At which biaxial strain in the (10-10) plane does the strain normal to the plane of Ta2NbN3 (R32) attain −0.8 %, within a tolerance of 0.1 %? This question is addressed by r2SCAN calculations in the unnamed plane-wave code. Runs could be performed exclusively at -1.6, -0.8, +0.8 and +1.6 %, and no intermediate settings were considered.

The first run, at +0.8 %, gives −0.4 %.

The current value is too high. As a crystal that is stretched in a plane usually gets thinner across it, the appropriate next setting is +1.6 %, for which the calculation returned −0.8 %.

The result agrees with the target of −0.8 % within the tolerance, which concludes the search.